Finding the biaxial strain in the (001) plane that gives HfGe3O8 (Cmmm) a chosen density

The aim is to find the biaxial strain in the (001) plane that brings the density of HfGe3O8 (Cmmm) to 7.50 g/cm³, to within 0.02 g/cm³. Each run is a calculation with r2SCAN in VASP. Calculations are available only at -3.6, -2.4, -1.2 and 0 %.

The search begins at 0 %, which gives 7.17 g/cm³. So far the value is too low. It is known that stretching a crystal usually lowers its density, and this points to -2.4 % as the next setting. The calculation there gives 7.40 g/cm³.

A straight line through the last two runs reaches the target at about -3.4 %. The nearest available setting is -3.6 %, which gives 7.51 g/cm³. This meets the target of 7.50 g/cm³ within the tolerance, which ends the search.